The aim here is to find the thickness of a film with (111) faces at which NiAs2 (fluorite) has a work function of 4.624 eV to within 0.010 eV. We address this with PBEsol in VASP. Runs are available at 6.7, 10, 13.4 and 16.7 Å and at no other settings.

Beginning at 16.7 Å, we find 4.872 eV. Because the first run was already at a limit of the range and came out too high, the remaining choices all fall on one side. 10 Å was next in line and produced 4.808 eV. We are closer now but not there yet, so we went on to 6.7 Å and found 4.624 eV. That result lies within the tolerance, and no further runs were needed. The search took three runs in total.